For ZrAl3 (I4/mmm), the share of Al replaced by Hg is varied until the lattice parameter c lies within 0.0040 Å of 17.2976 Å. The lattice parameter c at each setting is calculated with PET-OMat-S in UPET. Runs are available only at 0, 4.17, 8.33 and 16.67 %.

The search starts at 8.33 %, where the value is 17.2731 Å. This is too low, and one run does not show which way to go, so a second run is made at 4.17 %. It gives 17.2957 Å. The value falls inside the tolerance, and the search ends here.